### CoS2 (Pa-3): the share of S replaced by Se required for a prescribed density

For CoS2 (Pa-3), we searched for the share of S replaced by Se yielding a density of 5.3 g/cm³ within 0.2 g/cm³, with each run calculated at the SevenNet-0 level in SevenNet. Runs can be carried out only at 0, 37.5, 62.5, 87.5 and 100 %, with no intermediate settings.

Starting at 0 %, we obtain 4.9 g/cm³. With the first run placed at one end of the range of settings and its result too low, all remaining candidates lie on a single side. Among them, 62.5 % comes next, and it gives 6.5 g/cm³. The target thus lies between the results at 0 % and 62.5 %, so the next run was made at 37.5 %, between the two, giving 5.9 g/cm³. No available setting reproduces 5.3 g/cm³ within the tolerance. The results for the neighbouring settings 0 % and 37.5 % enclose the target, and the one for 0 %, 4.9 g/cm³, comes closest. Interpolating linearly between them places the target at about 15 %.